Take BaZr2SnO6 (Pmm2). We change its share of Zr replaced by Hf until the lattice parameter b is 8.4418 Å, within 0.0040 Å. The calculations are MACE-MPA-0+D3(BJ), done in MACE 0.3.16. Nothing between the listed points is computed. The available settings are 0, 25, 50, 75 and 100 %.

We start at 75 %. The result is 8.3747 Å. That is too low. One run does not tell us which way to go, so we try 100 %. It gives 8.3501 Å. A linear estimate from the last two points puts the target near 7 %. We run at 0 %, the closest available setting. That gives 8.4399 Å. This is close enough to 8.4418 Å. We are done, after three runs.